**A target density among crystals that contain iridium**

Which of 11 crystals that contain iridium has a density of 12.97 g/cm³, within 0.30 g/cm³? The density is calculated for one candidate at a time with MACE-MPA-0 in MACE. The mean atomic mass of every candidate is already known. The table lists it.

| candidate | mean atomic mass (u) |
|---|---|
| Ti3Ir3Si2Ge (P-62m) | 94 |
| Ir8Si7Ge (Cm) | 113 |
| Co2NiIrSi8 (C2/m) | 49 |
| NiIr (P3m1) | 125 |
| Co4IrSi10 (C2/m) | 47 |
| Al5CoIr (Cm) | 55 |
| TiIr3Ru3Mo (P4mm) | 128 |
| NiPdIr2Si3Ge (Pm) | 88 |
| NaLiIr2O6 (R3) | 51 |
| Ir3WO8 (Immm) | 74 |
| IrMo3 (Pm-3n) | 120 |

For crystals that contain iridium, previous results link the two properties. A higher mean atomic mass usually comes with a higher density. This guides the choice.

We begin with Ti3Ir3Si2Ge, which gives 10.50 g/cm³. The value lies below the target. A higher mean atomic mass is called for, and Ir8Si7Ge, at 113 u, gives 12.83 g/cm³. The result falls within the tolerance around the target. This crystal is therefore the one looked for, found after two runs.